To find which of 12 crystals of space group P4/mmm reaches a shear modulus of 38.35 GPa within 2.00 GPa, the candidates are calculated one by one with MACE-MPA-0 in MACE. From earlier calculations, the mean nearest-neighbour distance is available for every candidate. These values appear in the table that follows.

```
candidate  mean nearest-neighbour distance (Å)
Ca2LiGaO4                                 2.06
FeNiO2                                    2.15
Mg3Mn2Ni                                  2.76
Mg2AgPt                                   2.79
NiCu2Ag                                   2.64
YMgNO                                     2.26
ZnCdCu2O4                                 2.21
MnNi6Pd                                   2.53
HfIr                                      2.84
SrZnO2                                    2.41
NaLaZr2O6                                 2.24
NaSrGa6                                   3.02
```

The choice of the next candidate draws on earlier results for crystals of space group P4/mmm: there, a larger mean nearest-neighbour distance mostly accompanies a lower shear modulus.

1. The first candidate is Ca2LiGaO4, with a shear modulus of 53.09 GPa.
2. Too high a result points to a larger mean nearest-neighbour distance, and NaLaZr2O6, at 2.24 Å, is calculated next, yielding 69.29 GPa.
3. Moving away from the target, the result for NaLaZr2O6 runs against the rule of thumb, and mean nearest-neighbour distance evidently is not all that counts. The search goes on. With the value too high, NiCu2Ag follows, having a larger mean nearest-neighbour distance of 2.64 Å. It gives 48.00 GPa.
4. Linear estimation from the last two results gives a mean nearest-neighbour distance of about 2.82 Å. Of the remaining crystals, HfIr, at 2.84 Å, lies nearest, and it yields 39.74 GPa.

Since the result is close enough to the target of 38.35 GPa, this is the crystal sought, found after four runs.